**A search over pressure for a target volume per atom in CdO (rock salt)**

Aim of this experiment: find the pressure that brings the volume per atom of CdO (rock salt) to 12.99 Å³ (tolerance 0.03 Å³). Method: r2SCAN, as implemented in VASP. Each run must use one of the settings 0, 2, 4, 6 and 8 GPa. Other settings are not available.

We start at 4 GPa and obtain 12.85 Å³. Known from physics: pressure lowers the volume per atom. With the current value too low, the search moves to 0 GPa and obtains 13.18 Å³. A straight line through the two latest points gives about 2.3 GPa. We run the nearest available setting, 2 GPa, and get 13.01 Å³. The target is reached within the tolerance after three runs, and the search is complete.